We search 9 crystals of space group R3m for a mean nearest-neighbour distance of 2.518 Å, within 0.030 Å. Candidates are calculated one by one with PET-OMAD-S in UPET. We already have the mean atomic mass for all candidates. The table lists it.

```
candidate     mean atomic mass (u)
MgZnSe2                       61.9
Si3GeC4                       25.6
Ge2SnPb                      117.8
Mg3CdSe3S                     56.8
Zn3Cd2Te3Se2                  96.2
B2SbP                         43.6
Li2CdGe2Sn                    65.0
Ge4SnTe2S3                    76.1
Hf4SeS7                       84.8
```

Earlier results for crystals of space group R3m link the two properties: a higher mean atomic mass usually means a larger mean nearest-neighbour distance. We use this to choose.

1. We start with Ge2SnPb, which gives 2.673 Å.
2. We need to come down, so we choose Zn3Cd2Te3Se2, whose mean atomic mass is lower, at 96.2 u. This gives 2.611 Å.
3. A linear estimate from the last two points gives a mean atomic mass of about 63.8 u. Of those left, Li2CdGe2Sn comes nearest, with 65.0 u. It gives 2.640 Å.
4. With Li2CdGe2Sn, the value moved away from the target. So the mean atomic mass does not settle the result by itself. We keep searching. Since the value is too high, the next candidate has a lower mean atomic mass. That is Mg3CdSe3S, with 56.8 u. Its result is 2.513 Å.

That matches the target of 2.518 Å. The search ends here.